## Si5Ge6Sn (Cm): which strain along [100] under uniaxial stress gave the volume per atom we were after

The question was at which strain along [100] under uniaxial stress the volume per atom of Si5Ge6Sn (Cm) would reach 23.67 Å³, within 0.03 Å³, and we answered it with GFN1-xTB calculations in tblite 0.8.0. Only the settings -2.4, -1.2, 0, +1.2 and +2.4 % are admissible for the calculations.

Our first try was at 0 %, which came out at 23.79 Å³.

Since stretching a crystal usually gives it more volume, and our value was too high, we went to -2.4 % next. It came out at 23.52 Å³.

A straight line through the last two runs reached the target at about -1.1 %. The nearest setting available was -1.2 %, and it gave 23.65 Å³.

That landed within the tolerance, which ended the search.